At what biaxial strain in the (001) plane does the strain normal to the plane of Si2Ge3Sn (I-4m2) reach -1.832 % within 0.200 %? Runs with PBE in VASP settle this. Calculations are available only at -3, -1.5, +1.5 and +3 %, so the answer must be chosen from these settings.

The search begins at -3 % with a value of 2.186 %. Because a crystal that is stretched in a plane usually gets thinner across it, a value that is too high calls for a move to +1.5 %. That setting gives -1.105 %.

From a linear estimate based on the last two runs, the target should lie near +2.5 %. The run at +3 %, the nearest available setting, gives -2.245 %. Between the neighbouring settings +1.5 % and +3 % the result crosses -1.832 %, but no available setting lands within the tolerance. The closest is +3 %, at -2.245 %. A linear estimate puts the crossing at about +2.5 %.